## Screening crystals of space group R3m by band gap

The aim is to find which of 11 crystals of space group R3m has a band gap of 1.4 eV to within 0.1 eV. Candidates are taken one at a time and calculated with PBE in GPAW. The crystal structures had been relaxed with PBEsol before these calculations.

Below are the candidates together with their known mean atomic mass.

\begin{tabular}{lr}
\hline
candidate & mean atomic mass (u) \\
\hline
AlInP2 & 51 \\
MgZnAl3GaO8 & 26 \\
MgGa2O4 & 33 \\
Al2AsP & 40 \\
HfTiC & 79 \\
GaAgSeO & 68 \\
MgRuP2 & 47 \\
Cd3HgTe3S & 119 \\
In2CoNiBi2 & 128 \\
ScBiO3 & 60 \\
CrCuS2 & 45 \\
\hline
\end{tabular}

In crystals of space group R3m, as earlier results show, the band gap mostly decreases as the mean atomic mass becomes higher. This served as our guide in the search. The first candidate is GaAgSeO, and its band gap comes out as 0.0 eV. Since the value is too low, the next choice is MgGa2O4, with a lower mean atomic mass of 33 u. Its result is 2.7 eV. A straight-line estimate through the latest two results gives a mean atomic mass of about 50 u. Of the candidates not yet calculated, AlInP2 lies nearest, at 51 u, and yields 1.4 eV. That matches the target of 1.4 eV, and the search stops after three runs.